## Search among crystals that contain selenium for a given formation energy

Task: find, among 12 crystals that contain selenium, a crystal whose formation energy is -0.748 eV/atom (tolerance 0.040 eV/atom). Method: SevenNet-0, program: SevenNet 0.13.0, one candidate per run. Known in advance for every candidate: the mean atomic mass.

```
candidate	structure	mean atomic mass (u)
Hg4TeSeS2	Pmmm	134.1
Hg2TeSe	P3m1	151.9
V4AlSe8	F-43m	66.3
Sc2BiSbTe4Se2	Pm	108.9
Zn4TeSe2S	P3m1	72.4
KLiSe2	P6_3/mmc	51.0
Al2GeSe	I-42d	51.4
LiGaSe2	R3m	58.7
Mg3SeO2	P-3m1	30.6
AlInSe3	P6_3/mmc	75.7
AlAgSeO	R3m	57.5
ScAlGaInSe6	R3	73.0
```

For crystals that contain selenium, earlier results indicate that the formation energy is mostly higher where the mean atomic mass is higher. The choice of candidates follows this trend.

The search begins with AlInSe3, which gives -0.586 eV/atom. The value is above the target. The next candidate, V4AlSe8, has a lower mean atomic mass of 66.3 u and yields -0.787 eV/atom. This is the crystal that was looked for. The search took two runs.